Share of Ge replaced by C as a route to a target lattice parameter a in Si3Ge (P-4m2)

The question here is the share of Ge replaced by C at which Si3Ge (P-4m2) attains a lattice parameter a of 3.397 Å, within 0.020 Å, and it is answered by calculations with PBEsol in GPAW. Runs could be performed at 0, 25, 50, 75 and 100 % and at no other settings.

The first run, at 25 %, gives 3.785 Å. The value exceeds the target, and with only one run the direction is unknown. A second run at 50 % gives 3.677 Å. Going further in the same direction, a run at 75 % gives 3.566 Å. Continuing in the same direction to 100 % gives 3.411 Å, since the last step did not go far enough. That result is within the tolerance, and no further runs were needed.

For reference, the following table gathers every run described above in the sequence in which it was made.

```
share replaced (%)	a (Å)
25	3.785
50	3.677
75	3.566
100	3.411
```